Screening crystals that contain oxygen for a target band gap

The search covers 11 crystals that contain oxygen. Sought: a band gap of 4.35 eV within 0.20 eV, calculated with LDA in the unnamed plane-wave code, one candidate per run.

Candidates with their known mean atomic mass:

| candidate | structure | mean atomic mass (u) |
|---|---|---|
| Ba2CuO2Br | R-3m | 75.02 |
| PbO2 | P4_2/mnm | 79.73 |
| SrTaNO2 | I4/mcm | 62.91 |
| Sb2O3 | Fd-3m | 58.30 |
| HfO2 | fluorite | 70.16 |
| LaAlO3 | cubic perovskite | 42.78 |
| SiO2 | P6_522 | 20.03 |
| ScOF | P4/nmm | 26.65 |
| PbO | P4/nmm | 111.60 |
| Na2MoO4 | spinel | 29.42 |
| CO2 | Ima2 | 14.67 |

Guide for the search: in crystals that contain oxygen, earlier results pair a higher mean atomic mass mostly with a smaller band gap.

For Sb2O3, calculated first, the result is 2.76 eV. Being below the target, this result points to a crystal with a lower mean atomic mass. Na2MoO4, whose mean atomic mass is 29.42 u, gives 4.50 eV. This crystal meets the target within tolerance, found after two runs. End of search.